**Selecting from crystals of three elements a crystal with a required density**

The target is a density of 6.5 g/cm³, within 0.3 g/cm³, among 11 crystals of three elements. Calculations with MACE-MPA-0 in MACE 0.3.16 were done for one candidate at a time. Below is a table of the candidates with their mean atomic mass, which is already known.

\begin{tabular}{lr}
\hline
candidate & mean atomic mass (u) \\
\hline
Mn6NiIr (P-6m2) & 72.6 \\
Al3SbAs2 (I-4m2) & 58.8 \\
Ti3VN4 (Pm-3m) & 31.3 \\
TaNbIr2 (P4/mmm) & 164.6 \\
YScB4 (Pmmm) & 29.5 \\
LiTaO3 (P4/mbm) & 47.2 \\
CoNiCu2 (Pmmm) & 61.2 \\
GeSn2C (Pm) & 80.5 \\
Al5InN6 (P3m1) & 27.8 \\
Al3BAs4 (P3m1) & 48.9 \\
ZrHf2S6 (Immm) & 71.2 \\
\hline
\end{tabular}

In earlier results for crystals of three elements, the mean atomic mass and the density mostly rise together, with a higher mean atomic mass going with a higher density, and this guided the choice.

1. The search started with Al3SbAs2, giving a density of 3.9 g/cm³.
2. The result falls short of the target, so GeSn2C was chosen for its higher mean atomic mass (80.5 u). It gives 6.6 g/cm³.

This is close enough to 6.5 g/cm³ to meet the tolerance, so this crystal is the one that was wanted.